**Searching among crystals with the cubic perovskite structure for a target band gap**

Which of 10 crystals with the cubic perovskite structure has a band gap of 4.7 eV, to within 0.2 eV? We calculate the band gap with r2SCAN+D4 in the unnamed plane-wave code, one candidate at a time. For each candidate the mean atomic mass is known in advance, as shown in the following table.

| candidate | mean atomic mass (u) |
|---|---|
| CsSnI3 | 126.46 |
| CsPbI3 | 144.16 |
| RbCdF3 | 50.97 |
| RbZnF3 | 41.57 |
| TlCdF3 | 74.76 |
| BaSnO3 | 60.81 |
| KNiF3 | 30.96 |
| RbCaF3 | 36.51 |
| CsHgBr3 | 114.64 |
| BaZrO3 | 55.31 |

Among crystals with the cubic perovskite structure, a higher mean atomic mass has mostly gone together with a smaller band gap in earlier results, and we use this to choose.

We start with BaZrO3, whose band gap comes out as 3.8 eV. That is too low, so next we take a crystal with a lower mean atomic mass: RbCaF3, whose mean atomic mass is 36.51 u. It gives 7.5 eV. The linear estimate from the last two results places the target near a mean atomic mass of 50.74 u. The closest remaining candidate is RbCdF3, at 50.97 u, which yields 4.0 eV. A straight line through the last two results puts the target at a mean atomic mass of about 48.08 u. Of the candidates left, RbZnF3 comes nearest (41.57 u), and it gives 4.7 eV. This is the crystal we were looking for, and the search ends here.